Finding the biaxial strain in the (100) plane that gives FeNiPdPt (Pmmm) a target volume per atom

The goal is a volume per atom of 13.760 Å³, within 0.020 Å³, for FeNiPdPt (Pmmm), and the setting we vary is the biaxial strain in the (100) plane. All runs use PET-OMat-S in UPET. Runs are only possible at the following settings: -2.4, -1.2, 0, +1.2 and +2.4 %.

A first run at 0 % comes out at 13.589 Å³. Our current value is too low. Physics points the way here: stretching a crystal usually gives it more volume. Following that, we moved to +1.2 % and obtained 13.715 Å³. The last step went the right way but not far enough, so the next run goes further, to +2.4 %. It gives 13.823 Å³. Between the neighbouring settings +1.2 % and +2.4 % the result passes the target of 13.760 Å³, yet neither of them lands within the tolerance. The closest we can get is +1.2 %, which gives 13.715 Å³. A linear estimate between the two places the target at about +1.7 %.

The table below lists every run described above, in the order they were carried out.

```
strain (%)  volume per atom (Å³)
0                         13.589
1.2                       13.715
2.4                       13.823
```